Here we search for one setting. What pressure brings the density of ZrH (P4_2/mmc) to 5.998 g/cm³? We accept any result within 0.030 g/cm³. The runs use UPET with PET-OMat-S. Keep in mind that we cannot pick any setting we like. Runs exist for 0, 3, 6 and 12 GPa and nothing else.

We begin with a run at 12 GPa. It returns 6.404 g/cm³.

Physics tells us that pressure raises the density. The value is too high, so we step to 3 GPa. The result is 6.002 g/cm³.

The result lies within the tolerance. The search is over after two runs.